Which share of Pb replaced by Sn brings the lattice parameter a of PbS (rock salt) to 5.7750 Å? We accept results within 0.0060 Å. Each run is done with CP2K at the LDA level. The list of possible settings is fixed: 0, 25, 50, 75 and 100 %. Runs at other settings are not possible.

The first run, at 0 %, gives 5.8069 Å. Run one sat at the edge of the available settings. The value it gave was too high. So the search can only move one way from here. Next up is 50 %, which gives 5.7493 Å. Drawing a straight line through the last two results gives about 28 %. The next run is at 25 %, the nearest option. The result is 5.7774 Å. This matches 5.7750 Å within the tolerance. No further runs are needed.